### How a crystal with a target band gap is picked out from crystals of space group R3m

Here it is shown how one of 14 crystals of space group R3m can be found with a band gap within 0.070 eV of 1.030 eV. Each calculation is made with revPBE+D3(BJ) in Quantum ESPRESSO 7.5 and covers a single candidate. Before these calculations, the crystal structures had been relaxed with PBE.

The mean atomic mass of each candidate is already known and is listed in the following table.

```
candidate    mean atomic mass (u)
Zn4CdSe4S                    72.2
NaPSeS                       41.2
AlGaSbAs                     73.3
GaAlAs2                      61.6
NaAsSeS                      52.2
SiC                          20.0
GaAlSb2                      85.1
Mg2Zn2HgTe5                 101.8
NaBiSeS                      85.8
NaSbSeS                      63.9
GaBSbAs                      69.3
In2SbP                       95.6
GaAlP2                       39.7
AlInCdO4                     45.5
```

Earlier results for crystals of space group R3m show that those with a higher mean atomic mass mostly have a smaller band gap. This is used to guide the choice of the next candidate. The first candidate is NaSbSeS, for which a band gap of 0.884 eV is obtained. The value is too low. The next candidate is therefore GaAlAs2, whose mean atomic mass of 61.6 u is lower, and 0.754 eV is found for it. The result for GaAlAs2 has moved away from the target, against the rule of thumb. So mean atomic mass is not all that counts, and the search is continued. A lower mean atomic mass should bring the value up, so NaAsSeS is chosen, with 52.2 u. Its result is 0.978 eV. The crystal that was sought has thus been found.